The biaxial strain in the (0001) plane is sought at which the effective hole mass of MgZnSeS (P3m1) reaches 0.521 mₑ, within 0.002 mₑ. This is answered by calculations with PBE in FLEUR. No settings other than -1.5, 0, +1.5 and +3 % can be used for the runs.

At −1.5 %, a first value of 0.527 mₑ is obtained. Too high a value was returned by the first run. That run had been made at an extreme setting. For this reason the remaining candidates all lie on one side, and +1.5 % is taken next. The result is 0.520 mₑ.

The target of 0.521 mₑ is therefore reached within the tolerance. The search stops here. The exact target, 0.521 mₑ, is expected at about +1.07 % by interpolation between the runs.